# Adjusting biaxial strain in the (0001) plane to reach a target Fermi velocity for AlCo (R-3m)

At which biaxial strain in the (0001) plane does the Fermi velocity of AlCo (R-3m) reach 4.638 ×10⁵ m/s, within 0.020 ×10⁵ m/s? I answer this with LAK calculations in VASP. For the structures, I used the result of a relaxation with PBEsol done before these runs. Only the following settings can be used for a run: -2, -1, 0, +1 and +2 %.

The run at 0 % comes first and gives 4.720 ×10⁵ m/s.

That is too high, and one run does not tell me which way to go, so I make a second run at -1 %. It gives 4.803 ×10⁵ m/s.

Drawing a straight line through the last two points, I expect the target at about +1.0 %. The run at +1 %, the nearest setting, gives 4.648 ×10⁵ m/s.

That is within the tolerance, so the search stops here.

The table below lists every run described above, in the order I made them.

| strain (%) | mean Fermi velocity (×10⁵ m/s) |
|---|---|
| 0 | 4.720 |
| -1 | 4.803 |
| 1 | 4.648 |